Runs with HSE06 in Quantum ESPRESSO are used to find a crystal with a band gap of 2.779 eV, within 0.200 eV. There are 9 crystals that contain bromine to choose from, and they are calculated one at a time. A prior relaxation with PBEsol provided the structures for these calculations. The following table gives the mean atomic mass of each candidate, known beforehand.

| candidate | structure | mean atomic mass (u) |
|---|---|---|
| LaScBr4Cl2 | Pm | 71.80 |
| AgBr | rock salt | 93.89 |
| KBrO3 | P2_1/m | 33.40 |
| K2BrCl | P4/mmm | 48.39 |
| CsHgBr3 | cubic perovskite | 114.64 |
| Cs2PdBr3Cl | Amm2 | 92.49 |
| LiAg2BrCl2 | P3m1 | 62.25 |
| Rb2IBrO6 | R3m | 47.37 |
| LiBr | wurtzite | 43.42 |

Within crystals that contain bromine, the band gap is mostly smaller where the mean atomic mass is higher. This rule from earlier results directs the search.

1. The first candidate is CsHgBr3. Its band gap comes out as 0.000 eV.
2. Too low a value calls for a lower mean atomic mass. The next candidate is LaScBr4Cl2, at 71.80 u. The result is 3.530 eV.
3. The result is too high. So the search turns to a higher mean atomic mass. The choice is Cs2PdBr3Cl, at 92.49 u. Its result is 2.847 eV.

The target of 2.779 eV is reached within the tolerance. This crystal is the answer, found after three runs.